# Identifying which of the crystals that contain lanthanum meets a set volume per atom

Calculations with optB88-vdW in SIESTA were run on one candidate at a time to find which of 16 crystals that contain lanthanum had a volume per atom of 12.22 Å³, within 0.80 Å³.

Each candidate is listed below with its mean atomic mass, which was known before the search.

```
candidate	mean atomic mass (u)
LaY2ScO6 (Cm)	45.77
LaYO3 (P3m1)	55.16
La2CdP2Te (P-6m2)	96.63
KLaHf2O6 (Pmm2)	63.10
LaScAl2O6 (P-3m1)	33.38
LaScIr4 (F-43m)	158.79
La2In8Ir (P4/mmm)	126.24
LaScNb2O8 (Cm)	41.47
LaZn5 (P6/mmm)	77.63
La2GaPt2As (Imm2)	135.44
LaTaO4 (Cmmm)	63.98
LaSBr (P4/nmm)	83.62
La2ScAlO6 (R-3)	44.58
LaIn (CsCl type)	126.86
La2TlCdAg4 (P4/mmm)	128.26
LaIO (P4/nmm)	93.94
```

Earlier results for crystals that contain lanthanum showed that those with a higher mean atomic mass mostly had a larger volume per atom. This guided the choice of candidates.

For the first candidate, LaZn5, the calculated volume per atom was 17.71 Å³. Since the last result exceeded the target, LaY2ScO6 was tried next, as its mean atomic mass of 45.77 u was lower. It gave 13.89 Å³. To bring the value down toward the target, LaScNb2O8 was taken next for its lower mean atomic mass of 41.47 u. The result was 13.47 Å³. Being too high, the value called for a crystal with a lower mean atomic mass. LaScAl2O6, at 33.38 u, was chosen and gave 12.20 Å³. Its result lay close enough to the target of 12.22 Å³, so this was the crystal that was looked for.